### Control of the band gap of GeBiSbTe4 (single layer) by the strain along a shortest lattice vector under uniaxial stress

Using PBEsol in GPAW 26.7.0, we determine the strain along a shortest lattice vector under uniaxial stress at which GeBiSbTe4 (single layer) attains a band gap of 0.37 eV, to within 0.01 eV. We compute this quantity only at -1.5, 0, +1.5 and +3 %.

The search begins at 0 %, which yields 0.35 eV. A second run at +1.5 % gives 0.27 eV. It is needed because the first value is too low and one run does not show which way to move. The value departs further from the target, so the next run lies on the opposite side, at -1.5 %. It yields 0.37 eV. This run satisfies the tolerance and completes the search.